### Maximum gap near the Fermi level among magnesium-doped crystals

The question considered here is which of 10 magnesium-doped crystals has a maximum gap near the Fermi level of 0.8 eV, within 0.1 eV. The maximum gap near the Fermi level is calculated for one candidate at a time with PBEsol in VASP 6.6.1.

Earlier calculations provide the distance to the site's neighbours for every candidate. These values are given in the following table.

```json
[
  {"candidate": "AlN", "crystal structure": "wurtzite", "defect": "Mg-doped, cell of 36 atoms", "mean distance to neighbours (Å)": 2.039},
  {"candidate": "LiTaO3", "crystal structure": "R3c", "defect": "Mg-doped, cell of 40 atoms", "mean distance to neighbours (Å)": 2.117},
  {"candidate": "AlGaB2N4", "crystal structure": "Cm", "defect": "Mg-doped, cell of 32 atoms", "mean distance to neighbours (Å)": 1.938},
  {"candidate": "Na2Zn2S3", "crystal structure": "P2_1/c", "defect": "Mg-doped, cell of 28 atoms", "mean distance to neighbours (Å)": 2.471},
  {"candidate": "Sc2AlInO6", "crystal structure": "R3", "defect": "Mg-doped, cell of 40 atoms", "mean distance to neighbours (Å)": 2.117},
  {"candidate": "GaAl3As4", "crystal structure": "Cm", "defect": "Mg-doped, cell of 32 atoms", "mean distance to neighbours (Å)": 2.566},
  {"candidate": "Si5Ge", "crystal structure": "I-4m2", "defect": "Mg-doped, cell of 30 atoms", "mean distance to neighbours (Å)": 2.569},
  {"candidate": "ZnN2O6", "crystal structure": "Pa-3", "defect": "Mg-doped, cell of 36 atoms", "mean distance to neighbours (Å)": 2.096},
  {"candidate": "GaAl3N4", "crystal structure": "Pm", "defect": "Mg-doped, cell of 32 atoms", "mean distance to neighbours (Å)": 2.044},
  {"candidate": "GaAlAs2", "crystal structure": "P3m1", "defect": "Mg-doped, cell of 32 atoms", "mean distance to neighbours (Å)": 2.538}
]
```

Earlier results for magnesium-doped crystals show that those with a larger distance to the site's neighbours mostly have a smaller maximum gap near the Fermi level. This guides the choice of candidates.

1. Starting with Mg-doped GaAl3N4, one obtains a maximum gap near the Fermi level of 3.3 eV.
2. A larger distance to the site's neighbours is called for, as the last value was too high. For Mg-doped Na2Zn2S3, with a distance to the site's neighbours of 2.471 Å, the calculation gives 1.9 eV.
3. This is too high, so a crystal with a larger distance to the site's neighbours is taken next: Mg-doped Si5Ge, whose distance to the site's neighbours is 2.569 Å. It gives 0.3 eV.
4. According to a linear estimate, a distance to the site's neighbours of approximately 2.538 Å should meet the target. The nearest of the remaining crystals is Mg-doped GaAlAs2, whose distance to the site's neighbours is 2.538 Å, and the calculation gives 0.8 eV.

Its value lies within the tolerance, and this crystal is accordingly the one that was sought. The search required four runs.